The aim is to locate the biaxial strain in the (001) plane for which Ta2O5 (Pmm2) has a minimum direct gap of 3.189 eV, accurate to 0.010 eV, and VASP 6.6.1 calculations at the r2SCAN level serve this purpose. Before these calculations, all structures were relaxed using PBE. In practice this question can only be addressed at -2, -1, 0, +1 and +2 %, since these are the only settings at which runs are possible.

Starting at 0 %, one obtains 3.080 eV.

Being too low, the value calls for a second run to find the direction, and at +1 % this yields 2.999 eV.

Drawing a straight line through the last two points suggests roughly −1.3 %, so the run is made at the nearest setting, −1 %, which yields 3.141 eV.

A straight line through the last two runs reaches the target at about −1.7 %, and the nearest available setting, −2 %, gives 3.184 eV.

As this result falls within the tolerance around the target of 3.189 eV, the search stopped at this point.